We want to know the biaxial strain in the (100) plane for which the minimum optical phonon frequency of Al4Sb2AsP (Cm) comes to 49.3 cm⁻¹ within 0.4 cm⁻¹. Calculations with PBEsol, carried out in VASP, will tell us. The set of possible settings is fixed: runs can be made at -1, 0, +1 and +2 %, but not at any other value.

The first calculation, at +2 %, yields 57.5 cm⁻¹. Since the first run already sat at an end of the range and came out too high, the search can only move the other way. +1 % gives 55.1 cm⁻¹. If we draw a straight line through the two most recent results, it meets the target near −1.4 %. We therefore run at −1 %, the closest setting we can use, and get 49.1 cm⁻¹. Since the value now falls within the tolerance, no further runs are needed, and the search finishes after three runs.